For W2Mo2Se7S (P3m1), we look for the biaxial strain in the (0001) plane that gives a band gap of 0.427 eV (within 0.020 eV). Calculations with GLLB-SC in GPAW will tell us. Keep in mind where the structures come from. They were relaxed earlier with r2SCAN+rVV10. The answer must come from the settings we can actually run. Those are 0, +0.5, +1 and +1.5 %, and only those.

First try: 0 %. This gives 0.801 eV. The first run sat at the edge of the available settings. Its result was too high, so every remaining candidate lies on one side. We try +1 % and get 0.553 eV. A linear estimate from the last two runs puts the target near +1.51 %. We take the closest setting we have, +1.5 %. The result is 0.436 eV. The result lies within the tolerance. The search is over after three runs.

Below, each run appears once, in the order in which it was made.

```
strain (%)  band gap (eV)
0                   0.801
1                   0.553
1.5                 0.436
```